# Which of the crystals of three elements reaches a given longitudinal speed of sound

To find a crystal with a longitudinal speed of sound of 5.61 km/s, within 0.20 km/s, candidates from a set of 12 crystals of three elements are calculated one by one. The calculations use PET-OMat-S in UPET.

The table below lists the mean nearest-neighbour distance of each candidate, taken from earlier calculations.

```
candidate	mean nearest-neighbour distance (Å)
In2SN (R-3m)	2.53
NbCrN2 (Imma)	2.11
Ge6Te5Se (Cm)	2.79
NbCrC2 (P-6m2)	2.12
V2ReW (Heusler)	2.65
SmLuTe2 (R-3m)	3.05
Co2RhRu (P4/mmm)	2.58
VWO5 (Pmma)	1.91
Sc4InN5 (I4/m)	2.22
TiAl6W (P4/mmm)	2.70
CaCu4Sb12 (Im-3)	2.75
GdNiSi (P4/nmm)	2.57
```

Among crystals of three elements, earlier results suggest that the longitudinal speed of sound mostly falls as the mean nearest-neighbour distance rises. The search uses this to choose the next candidate.

1. The first candidate is SmLuTe2, and its longitudinal speed of sound comes out as 3.32 km/s.
2. The last result is too low, so a crystal with a smaller mean nearest-neighbour distance is next: V2ReW, whose mean nearest-neighbour distance is 2.65 Å. It gives 5.36 km/s.
3. By a linear estimate from the last two results, the target corresponds to a mean nearest-neighbour distance near 2.60 Å. The closest remaining candidate is Co2RhRu (2.58 Å), which yields 5.53 km/s.

This is the crystal that was looked for, found after three runs.